# Matching a required Young's modulus within a set of crystals that contain gallium

The task is to find which of 14 crystals that contain gallium has a Young's modulus of 357 GPa, within 9 GPa. The Young's modulus is calculated for one candidate at a time with PET-OMat-S in UPET. Earlier calculations give the volume per atom of each candidate, listed below.

```
candidate,structure,volume per atom (Å³)
GaIn3P4,P-43m,25.0
TaGaCd2P4,Pmm2,24.1
SrLiGaP2,I-4m2,20.0
AlGa2SbP2,P3m1,23.6
Al5GaAs4P2,Cm,22.6
GaBAsP,Pmm2,17.2
Al3GaIn2N6,P3m1,12.5
GaIn2SbAs2,I-4m2,29.8
ScAl2GaN4,R-3m,9.5
Ga3SbAs2,Imm2,25.8
Al8GaInP10,Pm,21.4
AlGa5N6,Cm,11.6
Ti2GaSeS2,C2,17.1
AlGaInAs3,Cc,25.5
```

In crystals that contain gallium, the Young's modulus is mostly lower when the volume per atom is larger, as earlier results show. The search uses this trend to pick candidates.

For SrLiGaP2, the first candidate, the result is 68 GPa. To raise the result, the search moves to a smaller volume per atom, choosing ScAl2GaN4 (9.5 Å³). Its result is 361 GPa. With this value inside the tolerance, the crystal is the one sought, and the workflow finishes after two runs.